This search looks for the thickness of a film with (100) faces that brings the electron affinity of SiGeN2O (P2_1) to 3.991 eV within 0.020 eV, using CP2K with PBE. Before these calculations, the crystal structures had been relaxed with PBEsol. Only the following settings are available for runs: 4.8, 9.6, 14.4 and 19.2 Å.

To begin, we calculate at 19.2 Å. The result is 3.847 eV. With the first run at the end of the range already too low, every remaining candidate lies on one side. The workflow picks 14.4 Å and obtains 3.885 eV.

The last step went the right way but not far enough, so we go further, to 9.6 Å. It gives 3.980 eV. This is within the tolerance of the target, so the search stops here.